Search over biaxial strain in its plane for a target ionisation energy in Sc2TeSe2 (single layer)

This entry tracks a search over biaxial strain in its plane for Sc2TeSe2 (single layer). The target is an ionisation energy of 6.30 eV within 0.01 eV, and each run uses HSEsol in the unnamed code. Relaxation of the structures was done separately, with PBEsol, ahead of these runs. Available settings for the runs: 0, +1.2, +2.4 and +3.6 %, and no others.

The search starts at 0 %, which gives 6.20 eV. With the starting run at the edge of the range and its value too low, all remaining candidates lie on one side. Result for +2.4 %: 6.39 eV. A straight line through the last two runs reaches the target near +1.3 %. The nearest available setting is +1.2 %, which gives 6.30 eV. That is within tolerance, so the search stops here.